This page records a search among 14 films with (11-20) faces for an ionisation energy of 4.53 eV (tolerance 0.06 eV). Calculations were done one by one with PBE in SIESTA. Structure relaxation was done earlier with PBEsol, and I kept those structures here.

Earlier calculations already give the band gap for all candidates. Here they are:

```
candidate	crystal structure	film	band gap (eV)
GaInS3(11-20)	R3c	6.4 Å	1.2
HfZnO3(11-20)	R3c	7.9 Å	3.1
LuCuS2(11-20)	P3m1	5.7 Å	1.2
AlCuTe2(11-20)	P3m1	4.2 Å	1.9
MgScGaO4(11-20)	R3m	4.9 Å	3.2
Al2Ga4SbAsP4(11-20)	–	8 Å, As at the surface	1.0
Hg2AsI(11-20)	R3m	4.5 Å	2.5
Ga3Sb2As(11-20)	P3m1	4.2 Å	1.2
ZnCdTe2(11-20)	R3m	6.6 Å	1.8
GaInSb2(11-20)	P3m1	8.9 Å	1.0
AlAuO2(11-20)	R-3m	8.7 Å	0.7
LiTaO3(11-20)	R3c	7.7 Å	3.0
ZnSiN2(11-20)	R3m	6.1 Å	1.5
Al2GaP2N(11-20)	P3m1	7.3 Å	1.5
```

Among films with (11-20) faces, a larger band gap has mostly gone with a higher ionisation energy in earlier results, so I let that guide which candidate to try. The first candidate is Al2Ga4SbAsP4(11-20), and its ionisation energy comes out as 5.02 eV. Above the target, so I went to a smaller band gap. AlAuO2(11-20) (0.7 eV) gives 4.56 eV. This crystal is the match, and the search is finished after two runs.